## Search over biaxial strain in the (001) plane for the in-plane stress of Li2FeTe2 (P-4m2)

This section finds, by SevenNet-l3i5 calculations in SevenNet, the biaxial strain in the (001) plane at which the in-plane stress of Li2FeTe2 (P-4m2) comes within 0.040 GPa of -0.205 GPa. Calculations are available only at -1, -0.5, +0.5 and +1 %.

The search begins at -1 % with a result of -0.353 GPa.

It is known that more stretching needs more tensile stress. As the value so far is too low, the search continued with -0.5 %. The result was -0.178 GPa.

This meets the target within the tolerance. No further runs were made.